**Share of S replaced by Te required for a target formation energy in Zn6SeS5 (P-4m2)**

For Zn6SeS5 (P-4m2), runs with LDA in CP2K 2026.2 were used to locate the share of S replaced by Te that gives a formation energy of −0.589 eV/atom ± 0.020 eV/atom. The search is restricted to the computed settings, namely 0, 40, 60, 80 and 100 %.

The first run, at 80 %, gives −0.516 eV/atom. The value is higher than required. A second run, at 100 %, is needed to see which way it changes, and it gives −0.456 eV/atom. From the last two points, a linear estimate puts the target at roughly 56 %. The nearest setting is 60 %, where the result is −0.586 eV/atom. As the result falls within the tolerance, the search is complete.